# Search over thickness of a film with (11-20) faces for a target ionisation energy in GaP (wurtzite)

At which thickness of a film with (11-20) faces does the ionisation energy of GaP (wurtzite) reach 5.47 eV, within 0.02 eV? Calculations with PBEsol in ABINIT answer this question. For this search, the permitted settings are 3.8, 5.7, 7.7 and 9.6 Å and no others.

A first run at 7.7 Å results in 5.55 eV. This is above the target, and one run does not show which way to go, so a second run is made at 3.8 Å. It gives 5.81 eV.

Turning the other way, to 9.6 Å, yields 5.47 eV. The target of 5.47 eV is met within the tolerance, and no further runs are needed.

All runs described above are listed below in the order in which they were made.

```
thickness (Å),ionisation energy (eV)
7.7,5.55
3.8,5.81
9.6,5.47
```